## Target maximum zone-centre phonon frequency without LO shift within crystals of four elements

This entry searches 10 crystals of four elements for a maximum zone-centre phonon frequency without LO shift of 254.70 cm⁻¹. A deviation of 20.00 cm⁻¹ is accepted. Each candidate is calculated in turn with PET-MAD-S 1.6+D3(BJ) in UPET 0.3.1. The table below lists one value per candidate. That value is the mean nearest-neighbour distance, taken from earlier calculations.

| candidate | mean nearest-neighbour distance (Å) |
|---|---|
| GaIn7TeSe7 (P3m1) | 2.65 |
| Rb2TaNbS6 (Fm-3m) | 2.62 |
| Ba2SnPbO6 (Fm-3m) | 2.24 |
| Zn4TeSeS2 (Cm) | 2.38 |
| ScBi2SbTe6 (R3m) | 3.01 |
| Al3SbAsP (Cm) | 2.43 |
| ZnAlGaO4 (R3m) | 1.92 |
| In4Te2SeS (Pm) | 2.70 |
| YAl2InN4 (Pmm2) | 2.10 |
| SrPbAsBr (Pmm2) | 2.85 |

For crystals of four elements, the mean nearest-neighbour distance and the maximum zone-centre phonon frequency without LO shift tend to move in opposite directions. A larger mean nearest-neighbour distance usually means a lower maximum zone-centre phonon frequency without LO shift. The search uses this pattern.

First, ScBi2SbTe6 is calculated. It gives 227.96 cm⁻¹. The target is higher. Hence SrPbAsBr is tried, whose mean nearest-neighbour distance is smaller at 2.85 Å. Its value is 182.92 cm⁻¹. The step to SrPbAsBr went the wrong way. The rule of thumb does not always hold. The mean nearest-neighbour distance is one factor among others. A result that is too low calls for a smaller mean nearest-neighbour distance. The candidate GaIn7TeSe7 has 2.65 Å. It yields 254.97 cm⁻¹. The calculation for GaIn7TeSe7 gives 254.97 cm⁻¹. That meets the target of 254.70 cm⁻¹. The search took three runs.